At which biaxial strain in the (001) plane does the minimum direct gap of GaInP2 (P-4m2) come to 0.88 eV, within 0.01 eV? Calculations with AM05 in VASP 6.6.1 answer this. Keep in mind that calculations are possible at -2, -1, 0, +1 and +2 % only.

The first run, at 0 %, gives 0.97 eV. With the result above the target and only one run done, the direction is unclear. A run at -1 % gives 1.01 eV. From a linear estimate based on the last two runs, the target lies near +2.2 %. The closest setting we can use is +2 %, giving 0.88 eV. That is close enough to 0.88 eV to lie within the tolerance, so the search stops after three runs.

In the table that follows, the runs described above are given in the same order as they were run.

```
strain (%)  minimum direct gap (eV)
0                              0.97
-1                             1.01
2                              0.88
```